We search 15 crystals of space group P-4m2 for a band gap of 1.02 eV, within 0.10 eV, calculating one candidate at a time with r2SCAN in the unnamed code. The candidates and their volumes per atom, as found in earlier calculations, are these:

```
candidate  volume per atom (Å³)
Ga2AsP                    21.46
LiTlSe2                   27.18
ZnCdSe2                   25.68
B2BiSb                    19.30
Ga3AlN4                   11.13
GaAl3N4                   10.66
AgI2                      37.60
CdSiN2                    11.76
Al2GaN3                   10.74
AlBP2                     15.89
GaAlAs2                   22.83
B2BiAs                    16.90
NaTlS2                    27.96
Mg2SO                     16.49
Ga4AsP3                   20.85
```

Previous work on crystals of space group P-4m2 shows that their volumes per atom and band gaps mostly move in opposite directions, which guides the selection.

The first candidate is GaAlAs2, with a band gap of 1.47 eV.

Since the value exceeds the target, ZnCdSe2 follows, with a larger volume per atom of 25.68 Å³. It yields 1.31 eV.

Based on a straight line through the last two values, the target lies at a volume per atom of approximately 30.85 Å³. The closest candidate not yet calculated is NaTlS2, at 27.96 Å³, and its result is 1.08 eV.

That settles the search: this crystal is the one wanted.